The target is a volume per atom of 16.90 Å³ for Au (fcc), within 0.01 Å³. The corresponding biaxial strain in the plane normal to [001] is located by a sequence of PBEsol calculations in the unnamed code. Calculations can be carried out only at -3, -2.5, -2, -1.5, -1, -0.5, 0, +0.5, +1, +1.5, +2, +2.5 and +3 %.

Starting at 0 %, the calculation returns 17.01 Å³. The current value is too high. It is known that stretching a crystal usually gives it more volume. The search therefore moves to -2 %, which yields 16.90 Å³. Since this is within the tolerance, the search terminates here, having required two runs.